# Crystals of four elements: identification of a crystal with a specified minimum direct gap

Which of 13 crystals of four elements has a minimum direct gap of 4.28 eV within 0.20 eV? To answer this, the minimum direct gap was calculated candidate by candidate using r2SCANh in VASP. Prior to these calculations, the crystal structures were relaxed with PBE. The following table lists the known mean atomic mass of each candidate.

```
candidate   structure  mean atomic mass (u)
KNaTiF6         F-43m                 24.88
ZrHf2SiO8        Amm2                 50.36
VGaSb4O10          Cm                 47.98
AlGaIn2As4         Pm                 78.25
Rb2SrCaBr6     P2_1/c                 77.81
LuYAl2O6        P-3m1                 41.38
ZrHf2TiO8        Amm2                 52.01
SrSc2SnO6         R32                 39.22
CeCuSnH         P-3m1                 80.85
TiSnPb2O6        P4mm                 67.70
Li2NbCo3O8       R-3m                 29.40
BaZrAl2O6         R32                 37.85
MgHg4Te4Se        I-4                141.60
```

The choice of candidates relied on earlier results for crystals of four elements, in which the minimum direct gap is mostly smaller where the mean atomic mass is higher.

Starting with ZrHf2SiO8, the minimum direct gap comes out as 5.04 eV.

This is above the target, so a crystal with a higher mean atomic mass was chosen next: TiSnPb2O6, whose mean atomic mass is 67.70 u. It gives 3.54 eV.

From a straight line through the previous two results, the target corresponds to a mean atomic mass of about 59.15 u. ZrHf2TiO8, at 52.01 u, is nearest among those left. Its result is 4.10 eV.

The result matches the target of 4.28 eV within the tolerance, so this is the crystal sought.